The minimum direct gap of crystals of space group R3m: selection of a crystal with the wanted value

The minimum direct gap is calculated with LDA in PySCF for one candidate at a time, until one of 10 crystals of space group R3m gives 2.8 eV within 0.1 eV. The calculations were based on structures previously relaxed with rev-vdW-DF2. The mean atomic mass, already known for each candidate, is listed below.

| candidate | mean atomic mass (u) |
|---|---|
| Ge3SnSe3S | 76 |
| Bi2Te2Se | 150 |
| WTeS | 114 |
| GeBi2Te2Se2 | 129 |
| GeSe | 76 |
| GeS | 52 |
| BN | 12 |
| HgSnS2 | 96 |
| GeBiSbTe4 | 131 |
| B2SeC | 28 |

The choice is guided by a trend seen in earlier results for crystals of space group R3m: as the mean atomic mass rises, the minimum direct gap mostly falls. The first candidate is Bi2Te2Se, with a minimum direct gap of 0.3 eV. Since the value is too low, Ge3SnSe3S is calculated next for its lower mean atomic mass of 76 u. The result is 0.3 eV. Too low. A lower mean atomic mass is chosen next, that of BN (12 u), which yields 4.5 eV. A straight line through the last two results puts the target at a mean atomic mass of about 38 u. B2SeC comes nearest among those left (28 u) and gives 2.8 eV. The search among the crystals ends here, since this one fulfils the condition.